I wanted to find the strain along [100] under uniaxial stress at which Co5Ir (Cmmm) has a mean nearest-neighbour distance of 2.4568 Å, give or take 0.0010 Å, and used PBEsol in VASP to get there. For this I'm restricted to runs at -3, -2, -1 and 0 %.

At −3 % the first calculation gives 2.4337 Å. At this point the value is too low. Since stretching a crystal usually moves its atoms apart, I moved to −1 %, which gave 2.4486 Å. A linear estimate from the last two runs gives roughly +0.1 %, so the next run was at 0 %, the closest I can do, with 2.4564 Å. That falls inside the tolerance, and the search took three runs in total.